## Reaching a wanted lattice parameter a in ZrPt3Si3Ge (Pm): a scan of the pressure

The aim is to find the pressure at which the lattice parameter a of ZrPt3Si3Ge (Pm) reaches 5.6041 Å, within 0.0070 Å. Calculations with PBEsol in GPAW are used to answer this. At settings other than 0, 4, 8 and 12 GPa, no runs could be done.

The first run, at 0 GPa, gives 5.6635 Å.

Up to this point the value was too high. It is known that pressure usually shortens the lattice parameters, so the search moved to 4 GPa and obtained 5.6082 Å. The result lies close enough to 5.6041 Å to count as a match, and the search stopped here.